### Using biaxial strain in the (001) plane to steer CsPbF3 (cubic perovskite) toward a chosen band gap

The aim is to find the biaxial strain in the (001) plane at which CsPbF3 (cubic perovskite) has a band gap of 2.861 eV, to within 0.009 eV. The runs use PBE+D3 in CP2K. We can only run the calculations at -1.5, -0.75, 0, +0.75 and +1.5 %.

We start at +1.5 % and get 2.900 eV. The value from the first run, made at the extreme setting, is too high. With only one direction left, we take +0.75 % next. The result is 2.878 eV.

A straight line through the last two runs reaches the target at about +0.17 %. The nearest available setting is 0 %, which gives 2.855 eV. That result is close enough to the target of 2.861 eV, and we stop after three runs.